Which biaxial strain in the (001) plane gives Lu2Ti2O7 (Fd-3m) the wanted minimum direct gap

At which biaxial strain in the (001) plane does the minimum direct gap of Lu2Ti2O7 (Fd-3m) reach 2.363 eV, within 0.010 eV? We answer this with PBE calculations in ABINIT 10.8.3. A relaxation with PBEsol precedes these calculations and supplies the crystal structures. Our setup supports runs at -3, -2, -1 and 0 % only.

The first run, at 0 %, gives 2.521 eV. An extreme setting gives the first value, and that value is too high. The search therefore continues on the one remaining side with -2 %, which returns 2.368 eV. This lies within the tolerance of the target, so the search ends here.